Matching a prescribed degree of spin polarisation near the Fermi level within a set of crystals of four elements

We seek, among 12 crystals of four elements, a crystal whose degree of spin polarisation near the Fermi level equals 31.4 % to within 3.0 %. Each candidate is computed in turn with PBE in VASP.

Below, the candidates are listed with their known mean atomic mass.

```
candidate    structure  mean atomic mass (u)
Ti3Co3SiGe2      P-62m                 54.86
Zn2FeRu3Si2       I4mm                 68.25
InTlCo2Cu2       P-6m2                 94.03
RbYCr2O6        P4/mmm                 37.44
ZnCuSn2O6           R3                 46.23
Lu2ScTiO6         I4/m                 53.88
MgMnGe2N4           Cm                 35.07
TiNbMn2O6           R3                 34.66
MnCo4Pd2Pt        Pmmm                 87.32
TiFe2BiO6           R3                 46.45
Ca2TiRuO6         I4/m                 32.51
Sr2ZrVO6        P4/mmm                 41.34
```

The choice of candidates relies on a trend from earlier results for crystals of four elements: a higher mean atomic mass mostly goes with a lower degree of spin polarisation near the Fermi level.

Starting with ZnCuSn2O6 yields 100.0 %. A higher mean atomic mass is needed, and MnCo4Pd2Pt (87.32 u) is calculated next, returning 66.6 %. Since the value is too high, InTlCo2Cu2 is tried next, having a higher mean atomic mass of 94.03 u. It yields 31.0 %. Since this agrees with the target of 31.4 %, the search ends with this crystal.